The task is to find the biaxial strain in the (111) plane at which TbH2 (fluorite) has a volume per atom of 11.804 Å³, within 0.010 Å³. Calculations with CHGNet 0.3.0, run in the chgnet package, provide the answer. The available runs cover -2.25, -1.5, -0.75 and 0 % and nothing in between.

The search opens at -2.25 %, where the result is 11.759 Å³.

The value so far is too low. Since stretching a crystal usually gives it more volume, the next setting to try is -0.75 %, which gives 11.866 Å³.

The last two results, joined by a straight line, suggest about -1.62 %. At -1.5 %, the nearest setting on offer, the value is 11.810 Å³.

This lies close enough to the target to end the search.